Using VASP with PBEsol, the search determines the biaxial strain in the (001) plane at which the volume per atom of SrC2S2N2 (C2/c) equals 18.06 Å³, within a tolerance of 0.04 Å³. Runs are possible only at the following settings: -3, -2, -1 and 0 %.

The first run, at 0 %, gives 18.57 Å³. The value obtained so far is too high. Because stretching a crystal usually gives it more volume, the search moves to -1 %, which gives 18.31 Å³.

A straight line through the last two runs reaches the target at about -2.0 %. The nearest available setting is -2 %, which gives 18.07 Å³. Since the result falls inside the tolerance, the search is complete after three runs.

The following table gathers the runs from the preceding steps, kept in the order in which they were made.

\begin{tabular}{lr}
\hline
strain (\%) & volume per atom (Å³) \\
\hline
0 & 18.57 \\
-1 & 18.31 \\
-2 & 18.07 \\
\hline
\end{tabular}